For Si11Ge3 (Imm2) I looked for the pressure that gives a mean nearest-neighbour distance of 2.3534 Å, accepting a deviation of up to 0.0020 Å. The calculations were done with PBEsol in VASP. Only the following settings can be run: 0, 1.5, 3 and 6 GPa.

Starting point: 0 GPa, with a result of 2.3673 Å. Status: the value is too high. From physics, pressure usually brings the atoms closer together. I therefore ran 3 GPa next, which returned 2.3425 Å. The straight line through the last two results meets the target at about 1.7 GPa. At 1.5 GPa, the closest setting, the result is 2.3545 Å. That meets the target within tolerance. I ended the search after three runs.

I list the runs here in the sequence in which I carried them out.

```
pressure (GPa)  mean nearest-neighbour distance (Å)
0                                            2.3673
3                                            2.3425
1.5                                          2.3545
```